**Screening crystals with the rock-salt structure for a chosen lattice parameter a**

Which of 8 crystals with the rock-salt structure has a lattice parameter a of 4.03 Å, within 0.05 Å? We answer this one candidate at a time. Each calculation uses SCAN in GPAW. We already know the mean atomic mass of every candidate. The table lists these values.

```
candidate  mean atomic mass (u)
SnSb                      120.2
ScSe                       62.0
MgS                        28.2
NbN                        53.5
LiH                         4.0
HfC                        95.3
VN                         32.5
TaC                        96.5
```

Among crystals with the rock-salt structure, a higher mean atomic mass mostly goes with a larger lattice parameter a. Earlier results show this. We use it to pick the next candidate. First candidate: TaC, with a lattice parameter a of 4.45 Å. The value is too high. We choose ScSe, whose mean atomic mass is lower, at 62.0 u. It returns 5.46 Å. The value for ScSe moved further from the target. The tendency with mean atomic mass does not hold here. The search proceeds. To lower the result, the next candidate needed a lower mean atomic mass. LiH, with 4.0 u, gave 4.02 Å. This matches the target of 4.03 Å. The crystal sought is found after three runs.